Search over biaxial strain in the (0001) plane for a target maximum zone-centre phonon frequency without LO shift in Zn3HgS4 (P3m1)

To find the biaxial strain in the (0001) plane at which the maximum zone-centre phonon frequency without LO shift of Zn3HgS4 (P3m1) comes to 316.13 cm⁻¹ within 0.60 cm⁻¹, we ran PBE calculations in VASP. The possible settings were -1.5, -0.75, 0, +0.75 and +1.5 %, and runs were restricted to these.

The search began at 0 %. The result was 320.90 cm⁻¹. The value was above the target. Since the direction was not yet known, we tried +0.75 % next and got 318.46 cm⁻¹. The last two runs, joined by a straight line, pointed to about +1.47 %. The next run was at +1.5 %, the nearest available setting, and gave 316.15 cm⁻¹. This was within the tolerance, so the search ended after three runs.